Which of 14 crystals of space group R3m has a volume per atom of 21.136 Å³, within 0.800 Å³? The candidates were calculated one at a time with SevenNet-0 in SevenNet 0.13.0 to answer this.

For every candidate, the table below gives the mean atomic mass, which was known beforehand.

| candidate | mean atomic mass (u) |
|---|---|
| BaPbSeS | 113.89 |
| GeSn4Te4S | 108.99 |
| Si3C | 24.07 |
| Si6GeSnC6 | 30.85 |
| YSc2In2N5 | 47.85 |
| Ga2In3As3P2 | 77.06 |
| CuGeP2 | 49.53 |
| CdSiP2 | 50.61 |
| Zn5Se2S3 | 58.10 |
| YAlN2 | 35.98 |
| MgAlGa3CdO8 | 35.78 |
| Zn2Cd3Se5 | 86.28 |
| ZnCoTe2 | 94.88 |
| InPbAsSe | 118.98 |

The choice of candidates was guided by a trend seen earlier for crystals of space group R3m: where the mean atomic mass is higher, the volume per atom is mostly larger as well. The search begins with MgAlGa3CdO8, which gives a volume per atom of 11.113 Å³. To raise the value, the search moves to a higher mean atomic mass and takes Zn2Cd3Se5 (86.28 u), which gives 27.352 Å³. From a straight line through the last two results, the target should lie at a mean atomic mass of about 66.95 u. Among the remaining crystals, Zn5Se2S3, at 58.10 u, is closest and gives 21.569 Å³. The value is close enough to 21.136 Å³ to identify this crystal as the one sought, after three runs.